Which of 11 crystals that contain tin has a maximum zone-centre phonon frequency without LO shift of 333.41 cm⁻¹, to within 20.00 cm⁻¹? Each candidate is calculated in turn with optB88-vdW in SIESTA 5.4.2. Previously calculated values of the volume per atom are as follows for each candidate.

| candidate | volume per atom (Å³) |
|---|---|
| MgCuPdSn (F-43m) | 16.92 |
| Ag3Sn (Cu3Au type) | 19.61 |
| ZnSn (I-4m2) | 23.43 |
| Mg4SiSnO8 (F-43m) | 10.81 |
| Rb2Sn2O5 (P4/mmm) | 17.12 |
| CoCuAgSn (Pmmm) | 15.48 |
| Y2SnPbO6 (R32) | 15.59 |
| Ge3SnS4 (Pm) | 23.12 |
| Mg2Sn (antifluorite) | 26.28 |
| MoSnS4 (P2/m) | 21.18 |
| BaSn2PbO6 (Amm2) | 14.70 |

Candidates are picked using a trend seen in earlier results for crystals that contain tin, where a larger volume per atom mostly goes with a lower maximum zone-centre phonon frequency without LO shift.

Starting with Y2SnPbO6, the result is 641.86 cm⁻¹. Since this lies above the target, the next candidate is MoSnS4, with a larger volume per atom of 21.18 Å³. It gives 335.65 cm⁻¹. That matches the target of 333.41 cm⁻¹, and the search stops after two runs.